For MgGa4CdO8 (F-43m), the volume per atom depends on biaxial strain in the (001) plane. The aim is a value of 11.30 Å³, within 0.01 Å³. The calculations are done with SevenNet-0+D3(BJ) in SevenNet 0.13.0. The settings at which a calculation may be performed are restricted to -2, -1, 0, +1 and +2 %.

The first run is at 0 %. It gives 11.19 Å³. So far the result was too low. It is known that stretching a crystal usually gives it more volume. That pointed to +2 % as the next setting. The run gave 11.30 Å³. The target is met within the tolerance. That ends the search after two runs.